## Screening hafnium vacancies in crystals that contain nitrogen for a chosen defect formation energy

We have 13 hafnium vacancies in crystals that contain nitrogen, and we want the one whose defect formation energy comes to 3.01 eV, give or take 0.20 eV. Each candidate gets its own PBEsol calculation in VASP.

From earlier calculations, we already know the maximum shift of a host atom of each candidate:

| candidate | crystal structure | defect | max. shift of a host atom (Å) |
|---|---|---|---|
| Hf4CN3 | Pm-3m | Hf vacancy (next to 6 N), cell of 31 atoms | 0.1 |
| HfTiN2 | P-6m2 | Hf vacancy, cell of 35 atoms | 0.1 |
| Hf3CN2 | C2/m | Hf vacancy (site 1 of 4), cell of 23 atoms | 0.1 |
| Zr2HfCN2 | P3m1 | Hf vacancy, cell of 23 atoms | 0.1 |
| ZrHf3C2N2 | Pmm2 | Hf vacancy (site 3 of 3), cell of 31 atoms | 0.1 |
| Zr2Hf3CN4 | Cm | Hf vacancy (site 2 of 3), cell of 29 atoms | 0.1 |
| Hf5GeN8 | Pm | Hf vacancy (site 3 of 5), cell of 27 atoms | 1.2 |
| HfNbCN | P4/mmm | Hf vacancy, +1.5% biaxial strain in the (001) plane, cell of 31 atoms | 0.1 |
| Hf2TiCN2 | P-3m1 | Hf vacancy, cell of 23 atoms | 0.1 |
| Hf3TiN4 | Pm-3m | Hf vacancy, cell of 31 atoms | 0.1 |
| ZrHf2TiN4 | R3m | Hf vacancy (site 1 of 2), cell of 31 atoms | 0.1 |
| HfIN | – | Hf vacancy, sheet, cell of 23 atoms | 0.2 |
| Hf2Ti4C3N3 | Cm | Hf vacancy (next to 2 C and 4 N), cell of 35 atoms | 0.1 |

To choose the next candidate, we lean on earlier results for hafnium vacancies in crystals that contain nitrogen, which show that those with a larger maximum shift of a host atom mostly have a higher defect formation energy. We begin with the Hf vacancy in Hf5GeN8. The calculation gives 9.52 eV. Too high. The Hf vacancy in HfIN, whose maximum shift of a host atom is 0.2 Å, is smaller in maximum shift of a host atom and gives 9.32 eV. The result exceeds the target, so a smaller maximum shift of a host atom is needed. The Hf vacancy in Hf4CN3 has 0.1 Å and gives 3.12 eV. This result is close enough to 3.01 eV, which makes it the crystal we were after.